### Crystals with the rock-salt structure that contain nitrogen: search by mean nearest-neighbour distance

This search goes through 10 crystals with the rock-salt structure that contain nitrogen until one reaches a mean nearest-neighbour distance of 2.3510 Å within 0.0200 Å. Calculations use LAK in VASP 6.6.1, one candidate at a time. The mean atomic mass of each candidate is already known:

<table>
<tr><th>candidate</th><th>mean atomic mass (u)</th></tr>
<tr><td>YN</td><td>51.5</td></tr>
<tr><td>ZrN</td><td>52.6</td></tr>
<tr><td>TiN</td><td>30.9</td></tr>
<tr><td>TaN</td><td>97.5</td></tr>
<tr><td>GaN</td><td>41.9</td></tr>
<tr><td>NbN</td><td>53.5</td></tr>
<tr><td>LaN</td><td>76.5</td></tr>
<tr><td>GdN</td><td>85.6</td></tr>
<tr><td>AlN</td><td>20.5</td></tr>
<tr><td>VN</td><td>32.5</td></tr>
</table>

The choice of candidate follows a trend seen in earlier results for crystals with the rock-salt structure that contain nitrogen: a higher mean atomic mass mostly comes with a larger mean nearest-neighbour distance.

The search begins with GaN, whose mean nearest-neighbour distance is 2.1257 Å. Since the value is too low, we choose LaN, whose mean atomic mass is higher at 76.5 u. The result is 2.6759 Å. A straight line through the last two results puts the target at a mean atomic mass of about 56.1 u. Of the remaining candidates, NbN comes nearest (53.5 u) and gives 2.2271 Å. No untried candidate has a mean atomic mass between 53.5 u and 76.5 u, which is where the results and the search rule place the wanted crystal. The search therefore stops after three runs. Of all results, the one for NbN came closest, at 2.2271 Å.